At which pressure does the lattice parameter c of PbBi2Te4 (I-4m2) reach 12.38 Å, within 0.03 Å? Calculations with PBE in the unnamed plane-wave code answer this. Results can be obtained at 0, 1.5, 3 and 6 GPa only.

At 0 GPa, the first calculation gives 12.77 Å. So far the value is too high. It is known that pressure usually shortens the lattice parameters. This points to 3 GPa as the next setting. The result is 12.37 Å.

At 3 GPa, the value of 12.37 Å meets the target of 12.38 Å. For exactly 12.38 Å, interpolation between the runs gives about 2.92 GPa.